The question is: what biaxial strain in the (001) plane brings the volume per atom of Ti7IrSi8 (Pm) to 14.44 Å³, to within 0.01 Å³? The calculations use PBEsol in VASP. Runs can be done at -1, -0.5, 0, +0.5 and +1 %, and at no other setting.

We start at +0.5 %. The result is 14.41 Å³.

At this point the result is too low. It is known that stretching a crystal usually gives it more volume. Applying this, the next setting is +1 %, and the run gives 14.48 Å³. Settings +0.5 % and +1 % bracket the target of 14.44 Å³, yet both results lie outside the tolerance, and no setting exists between them. The best available result is therefore 14.41 Å³, obtained with +0.5 %. Drawing a straight line between the two results gives about +0.71 % as the point where the target would be reached.